Among 11 films that contain oxygen, we look for one with an electron affinity of 3.37 eV within 0.09 eV, calculating the electron affinity with PBE0@PBE in GPAW for one candidate at a time. The calculations start from crystal structures relaxed with r2SCAN. The table below collects the band gap of every candidate from earlier calculations.

| candidate | crystal structure | film | band gap (eV) |
|---|---|---|---|
| NaNbO3(11-20) | R3c | 11.0 Å | 5.19 |
| HfMoN2O2(001) | C2/m | 13.0 Å | 3.16 |
| SnSiO4(010) | P2_12_12 | 7.4 Å | 4.21 |
| MgO(001) | rock salt | 8.4 Å | 5.86 |
| Nb2O5(010) | Pmmn | 19.3 Å | 3.89 |
| MgGeO2(001) | Pnma | 15.1 Å | 2.98 |
| Ge2N2O(110) | Cmc2_1 | 9.8 Å | 4.23 |
| NaNO2(010) | Imm2 | 5.4 Å | 5.28 |
| Hf2N2O(001) | C2/c | 7.2 Å | 4.98 |
| SiO2(100) | P4_12_12 | 10.1 Å | 5.14 |
| MgSb2O6(100) | P4_2/mnm | 4.7 Å | 4.22 |

Among films that contain oxygen, a larger band gap mostly goes with a smaller electron affinity, according to earlier results. The search uses this to pick the next candidate. We calculate SnSiO4(010) first and obtain 4.53 eV. Since the result is too high, the next candidate has a larger band gap. We choose SiO2(100) (5.14 eV) and obtain 3.36 eV. The value lies within the tolerance, so this is the crystal in question and no further candidates need checking.